In6Se7 (P2_1/m): density against biaxial strain in the (100) plane

In6Se7 (P2_1/m): vary biaxial strain in the (100) plane until the density is 6.427 g/cm³ (tolerance 0.008 g/cm³). Calculated with PBEsol using VASP 6.6.1. Runs are available only at -2.25, -1.5, -0.75 and 0 %.

Initial setting 0 %, result 6.262 g/cm³. -0.75 % was chosen next because stretching a crystal usually lowers its density and the value so far is too low. It gives 6.317 g/cm³.

A line through the last two results gives about -2.25 %. Nearest setting is -2.25 %, result 6.424 g/cm³. This is within the tolerance around the target of 6.427 g/cm³, so the search ends here after three runs.